This record addresses the following question: at which biaxial strain in the (001) plane does the mean nearest-neighbour distance of SiSn (Imm2) reach 2.5502 Å, within 0.0020 Å? The answer is determined by calculations with PBEsol in VASP. The search is restricted to the computed settings, namely -1.2, 0, +1.2 and +2.4 %.

The run at 0 %, the first of the series, gives 2.5376 Å. As stretching a crystal usually moves its atoms apart, and the value obtained so far was too low, the search continued with +2.4 %. The result was 2.5636 Å.

A linear estimate from the last two results places the target near +1.2 %. The closest setting, +1.2 %, gives 2.5508 Å. This is within the tolerance, and the search ends here.